Among 8 crystals that contain magnesium, a crystal is sought whose effective electron mass is 0.229 mₑ ± 0.010 mₑ. Candidates are calculated one by one with mBJ in VASP. Before the calculations reported here, each structure was relaxed using PBEsol. Known minimum direct gap of the candidates (earlier calculations):

| candidate | structure | minimum direct gap (eV) |
|---|---|---|
| Mg2HfSnO6 | P4/mmm | 3.6 |
| Mg3CdSe4 | P-43m | 3.3 |
| Mg2ZnCdO4 | R-3m | 3.4 |
| MgZn3Se4 | Pm | 3.0 |
| Sr2MgSO6 | Fm-3m | 4.0 |
| MgTiO3 | R3m | 4.5 |
| CaMgZn4As4 | P2/m | 0.9 |
| MgCdSn2O6 | R3 | 3.7 |

Earlier results for crystals that contain magnesium show that those with a larger minimum direct gap mostly have a larger effective electron mass. This guides the choice of the next candidate.

Starting with Mg2ZnCdO4, the calculated effective electron mass is 0.417 mₑ.

Since the value lies above the target, MgZn3Se4 is chosen for its smaller minimum direct gap of 3.0 eV. It yields 0.212 mₑ.

A linear estimate gives about 3.0 eV for the minimum direct gap required. Among the candidates not yet calculated, Mg3CdSe4 is closest at 3.3 eV. Its result is 0.250 mₑ.

No untried candidate has a minimum direct gap in the interval from 3.0 eV to 3.3 eV, which is where the results and the search rule put the wanted crystal. The search therefore stops here, after three runs. Of the crystals computed, MgZn3Se4 came closest, with 0.212 mₑ.